At which pressure does the density of TiAu (CsCl type) reach 12.90 g/cm³, within 0.04 g/cm³? We answer this with PBEsol calculations in the unnamed code. Calculations can be done at -2, -1, 0, 0.3, 0.7, 1.5, 3, 5, 7.5 and 10 GPa only, which sets the resolution of the answer.

Starting from 0 GPa, the calculation returns 12.20 g/cm³. The value so far is too low. Since pressure raises the density, the next run moves to 3 GPa. It gives 12.42 g/cm³. From the last two runs, a linear estimate gives 9.55 GPa. At 10 GPa, the closest available setting, the result is 12.89 g/cm³. With this, the target is met and the search is complete.